The goal is a uniaxial stress of 1.87 GPa for ScAl3C3 (P6_3/mmc), with a tolerance of 0.20 GPa, and the setting we vary is the strain along [0001] under uniaxial stress. Each run is a CHGNet 0.3.0 calculation in the chgnet package. We can only run the calculation at a fixed set of settings, namely -1, -0.5, +0.5 and +1 %.

The first run, at −0.5 %, gives −0.96 GPa.

The value so far is too low. We know that more stretching needs more tensile stress, so the next setting should lie on the side that corrects this. That points to +1 %, which gives 1.83 GPa. This is close enough to the target of 1.87 GPa, and we can stop.